**Finding the biaxial strain in the (010) plane that gives VSbBr8 (P2) its wanted density**

At which biaxial strain in the (010) plane does the density of VSbBr8 (P2) reach 4.464 g/cm³, within 0.007 g/cm³? Calculations with SevenNet-l3i5+D3(BJ) in SevenNet 0.13.0 answer this. Only the settings -4.5, -3, -1.5 and 0 % are available for a run, and the search stays within them.

A first run at 0 % returns 4.406 g/cm³.

At this point the value is too low. The next run uses -3 %, because stretching a crystal usually lowers its density, and it gives 4.513 g/cm³.

From a straight line through the last two points, the target lies at about -1.6 %. The nearest setting, -1.5 %, gives 4.466 g/cm³.

This meets the target of 4.464 g/cm³ within the tolerance, after three runs in total.

The table below lists every run described above, in the order in which we make them.

| strain (%) | density (g/cm³) |
|---|---|
| 0 | 4.406 |
| -3 | 4.513 |
| -1.5 | 4.466 |